## Strain along [0001] under uniaxial stress as a handle on the minimum direct gap of ZnS (wurtzite)

In this exercise, the strain along [0001] under uniaxial stress is varied until the minimum direct gap of ZnS (wurtzite) lies within 0.01 eV of 3.18 eV. The minimum direct gap is calculated with HSE06@PBE in GPAW. Before these calculations, the structures had been relaxed with another method, PBE. You may choose from -0.5, 0, +0.5 and +1 %, and no other settings are possible.

Starting at 0 %, the result is 3.21 eV.
Next, to find out which way to move from a value that is too high, we run at -0.5 %: 3.25 eV.
Drawing a straight line through the last two results gives an estimate of about +0.37 %. We run at +0.5 %, the nearest available setting, and get 3.18 eV.
The target of 3.18 eV is now met within the tolerance, and the search is complete.